Searching crystals of space group R3m for a target elastic constant C12

Using PET-OMat-S in UPET 0.3.1, we calculate the elastic constant C12 of 15 crystals of space group R3m one by one until one reaches 33 GPa, within 4 GPa.

Earlier calculations give the volume per atom for every candidate, as listed below.

```
candidate	volume per atom (Å³)
Ga4InSb4P	29.4
ZnCdO2	14.6
Si9Ge	20.7
Co2NiIrSi8	13.6
Nb3CN	13.0
B4As2PN	11.5
Ti2Al3PtRu4	14.1
Nb4CrCN4	10.7
Ti2Si3C5	11.6
Mg5Hg3Se4S4	26.4
Al4SiC2	14.0
CdSiTeC	22.8
Al4Sb3As	28.5
Zr2FeRuSe2	17.8
MgMnAs2	24.0
```

For crystals of space group R3m, previous results suggest a simple guide: where the volume per atom is larger, the elastic constant C12 is mostly lower. The candidates are picked with this in mind. The search starts with Ga4InSb4P, which gives 28 GPa. Since the result lies below the target, we turn to a crystal with a smaller volume per atom. This is Al4Sb3As, at 28.5 Å³, and it gives 33 GPa. This crystal meets the target of 33 GPa, and the search stops after two runs.